Search among crystals that contain silicon for a target elastic constant C13

We have been working through 15 crystals that contain silicon to find one with an elastic constant C13 of 39.87 GPa, within 2.00 GPa, by calculating the elastic constant C13 of each candidate in turn with r2SCAN in GPAW 26.7.0.

For each of the candidates, the formation energy is available from previous calculations, as shown below.

| candidate | structure | formation energy (eV/atom) |
|---|---|---|
| SiGe3 | P-4m2 | 0.013 |
| Si5Sn | P3m1 | 0.107 |
| ZnSiP2 | I-42d | -0.408 |
| BeSiAs2 | I-42d | -0.301 |
| SiSn | P-6m2 | 0.127 |
| SiGe | P-6m2 | 0.032 |
| SiPb3 | P-4m2 | 0.305 |
| MgSiP2 | I-42d | -0.528 |
| WSi2 | I4/mmm | -0.302 |
| CdAg2SiS4 | I-42m | -0.569 |
| Na2CdSiS4 | I-42m | -1.049 |
| HfTaSi2 | P4/mmm | -0.317 |
| Ga2CdSiAs4 | I-42m | -0.323 |
| Si5Ge | P3m1 | 0.009 |
| Si3Sn | P3m1 | 0.151 |

Among crystals that contain silicon, a higher formation energy has generally gone together with a lower elastic constant C13 in earlier results, so the search was steered accordingly.

1. The search opened with SiGe, which gave 28.34 GPa.
2. Since the value lay below the target, the next candidate was BeSiAs2, which has a lower formation energy of -0.301 eV/atom, and its calculation returned 53.20 GPa.
3. A straight line through the last two results puts the target at a formation energy of about -0.122 eV/atom. Of the remaining candidates, Si5Ge comes nearest with 0.009 eV/atom, and it gave 39.67 GPa.

The calculation for Si5Ge gave 39.67 GPa, which satisfies the target of 39.87 GPa. In total the search took three runs.